The aim is to find, among 12 crystals of space group C2/c that contain oxygen, a crystal whose minimum direct gap is 2.9 eV to within 0.2 eV. Candidates were calculated one after another using PBEsol in CP2K 2026.2. The geometries were taken from an earlier relaxation performed with r2SCAN. For every candidate, the mean atomic mass is known beforehand and given below.

| candidate | mean atomic mass (u) |
|---|---|
| SbO2 | 51.3 |
| CdSi2SnO6 | 38.3 |
| GaCuW2O8 | 52.4 |
| CaCdSi2O6 | 30.5 |
| FeSbO2F2 | 41.3 |
| CaMgSi2O6 | 21.7 |
| YNbO4 | 41.0 |
| Al2SiO5 | 20.3 |
| ZnSi2SnO6 | 33.6 |
| Hf2N2O | 80.2 |
| MgSi2SnO6 | 29.5 |
| CaZnSi2O6 | 25.8 |

The selection is guided by earlier results for crystals of space group C2/c that contain oxygen: in these, a higher mean atomic mass mostly goes with a smaller minimum direct gap.

A first calculation on FeSbO2F2 yields 0.8 eV. The next candidate is Al2SiO5, selected for its lower mean atomic mass of 20.3 u, since the previous value was too low. Its result is 5.8 eV. Linear estimate from the last two results: a mean atomic mass of about 32.5 u. The closest remaining candidate is ZnSi2SnO6, at 33.6 u. It gives 3.3 eV. The last two results define a straight line. It reaches the target at a mean atomic mass of about 35.7 u. Among those left, CdSi2SnO6 is closest, at 38.3 u, and gives 3.0 eV. The result falls within the tolerance, so this crystal is the one that was looked for, and the search ends after four runs.